For AsS (C2/c), we look for the pressure at which the band gap comes to 0.981 eV, allowing 0.020 eV either way. We use optB88-vdW in VASP 6.6.1 for each calculation. The crystal structures themselves come from an earlier relaxation with rev-vdW-DF2, a separate method. We can only run the calculations at the following settings: 0, 1.5, 3 and 4.5 GPa. Values in between are not available.

For a start, we try 0 GPa, which gives 1.365 eV. Here is what we know so far: the first run used the end of the range, and its value is too high. The remaining settings all lie on one side of it. Trying 1.5 GPa next, we get 1.122 eV. If we draw a straight line through the last two results, it hits the target at about 2.4 GPa. We run the nearest available setting, 3 GPa, and get 0.979 eV. We have hit the target of 0.981 eV closely enough, so no more runs are needed. In total the search took three runs.